**Matching a wanted elastic constant C11 within crystals with the antifluorite structure**

The task is to pick out, from 12 crystals with the antifluorite structure, one with an elastic constant C11 of 43.8 GPa within 5.0 GPa. The candidates are calculated singly with WC in SIESTA. We already have the volume per atom for all candidates from earlier work, as follows.

```
candidate	volume per atom (Å³)
Mg2Si	21.5
Ti2Pt	18.5
Zn2Sn	21.2
Al2Au	18.4
Cu2Ru	15.1
Ga2Au	19.3
Zn2Ge	17.5
Cu2Pt	15.6
Al2Pt	17.5
Zn2Pb	23.3
Mg2Ge	21.8
Ga2Pt	17.7
```

Earlier results for crystals with the antifluorite structure show that those with a larger volume per atom mostly have a lower elastic constant C11. We use this to guide the choice.

Starting with Cu2Pt, we get an elastic constant C11 of 148.0 GPa. Too high. Going to a larger volume per atom, we tried Zn2Sn (21.2 Å³) and got 45.7 GPa. This crystal meets the target of 43.8 GPa, which completes the search.